For Mg2Cd6Se5S3 (Cm), the biaxial strain in the (001) plane giving a volume per atom of 28.5 Å³ within 0.1 Å³ is located by calculations with MACE-MPA-0 in MACE. Calculations are available only at the following settings: -2, -1, 0, +1 and +2 %.

A first calculation at 0 % gives 28.0 Å³. It is known that stretching a crystal usually gives it more volume. As the value was too low, the search moved to +2 %, and the result was 28.5 Å³. The deviation from the target is within the tolerance. The search therefore ends.